Using r2SCAN in the unnamed code, we search for the biaxial strain in the (110) plane that brings the density of CdO (rock salt) to 8.100 g/cm³, accepting any result within 0.010 g/cm³. The calculations can be done at -1, 0, +1 and +2 % and at no other settings.

The first run, at 0 %, gives 8.184 g/cm³. Our current value was too high. Physics helps here: stretching a crystal usually lowers its density. That fixes the side of the next setting, +2 %, and the run there gave 8.022 g/cm³.

The last two runs define a straight line that crosses the target at about +1.0 %. At +1 %, the closest setting we can use, the result is 8.104 g/cm³. The value is within the tolerance, and we stopped the search at this point, after three runs in total.